At which strain along [001] under uniaxial stress does the minimum direct gap of ZnSiO3 (Cm) come to 1.165 eV, within 0.004 eV? We answer this with PBE+D3 calculations in SIESTA. Before these calculations, the structures had been relaxed with PBEsol. The search is limited to the settings -2, -1, 0, +1 and +2 %.

At -1 %, the first run yields 1.098 eV. The value is too low. With one run, the direction is unclear. We add a run at -2 %, with result 1.046 eV. A linear estimate puts the target at about +0.3 %. The closest setting we can use is 0 %. This yields 1.133 eV. Draw a straight line through the last two points. It meets the target near +0.7 %. At +1 %, the closest setting, we get 1.153 eV. From the last two runs, a straight line gives about +1.6 %. We take +2 %, the nearest setting. It returns 1.163 eV. This is within tolerance. The answer is +2 %, where the value is 1.163 eV. The search used five runs.

All runs from the steps above are collected below in the order in which they were made.

| strain (%) | minimum direct gap (eV) |
|---|---|
| -1 | 1.098 |
| -2 | 1.046 |
| 0 | 1.133 |
| 1 | 1.153 |
| 2 | 1.163 |